Choice of thickness of a film with (10-10) faces for a target density of states near the Fermi level in Ti4Al2CN (P-3m1)

The thickness of a film with (10-10) faces at which the density of states near the Fermi level of Ti4Al2CN (P-3m1) equals 0.71 states/eV per atom, to within 0.01 states/eV per atom, is found by calculations in Quantum ESPRESSO 7.5 with PBEsol. Only the following settings are available for calculation: 5.2, 7.8, 10.4 and 13 Å.

A first calculation at 13 Å returns 0.64 states/eV per atom.
The first run lies at a limit of the range, and its result is too low. Only one direction is left. The run at 10.4 Å gives 0.71 states/eV per atom.
This meets the target 0.71 states/eV per atom within the tolerance. The search ends, having taken two runs.